**Crystals that contain tin: screening by effective hole mass**

The effective hole mass of 13 crystals that contain tin is calculated one by one with MS2 in VASP 6.6.1 until one comes to 3.14 mₑ within 0.10 mₑ. The geometries were relaxed with r2SCAN prior to these calculations. The following values of band gap come from earlier calculations on the candidates.

<table>
<tr><th>candidate</th><th>structure</th><th>band gap (eV)</th></tr>
<tr><td>CsSnIBr2</td><td>P4/mmm</td><td>0.328</td></tr>
<tr><td>Sn2OF2</td><td>P4_2/nmc</td><td>2.104</td></tr>
<tr><td>Sr2Sn</td><td>Pnma</td><td>0.359</td></tr>
<tr><td>ZrSi4Ge2SnO16</td><td>Cm</td><td>3.033</td></tr>
<tr><td>Cs2Sn2Br3Cl3</td><td>Pmm2</td><td>0.984</td></tr>
<tr><td>Ge3Sn3N8</td><td>R-3m</td><td>0.719</td></tr>
<tr><td>Ge3SnTe4</td><td>Cm</td><td>0.424</td></tr>
<tr><td>AlAgSnTe4</td><td>I-4</td><td>0.890</td></tr>
<tr><td>RbSn2Sb3O12</td><td>R-3</td><td>2.164</td></tr>
<tr><td>CsSnBr2Cl</td><td>P4/mmm</td><td>0.574</td></tr>
<tr><td>Mg2GeSnS6</td><td>R3</td><td>1.547</td></tr>
<tr><td>WSnO5</td><td>C2</td><td>2.495</td></tr>
<tr><td>RbSn2N3O12</td><td>R-3</td><td>3.163</td></tr>
</table>

Earlier results for crystals that contain tin show that those with a larger band gap mostly have a larger effective hole mass. This trend guides the choice of candidates, and it applies only to crystals that contain tin.

Starting with AlAgSnTe4, the calculated effective hole mass is 0.26 mₑ.

This is too low, so a crystal with a larger band gap is next: WSnO5, with 2.495 eV. It gives 3.09 mₑ.

This matches the target of 3.14 mₑ within the tolerance, so the crystal is the one looked for.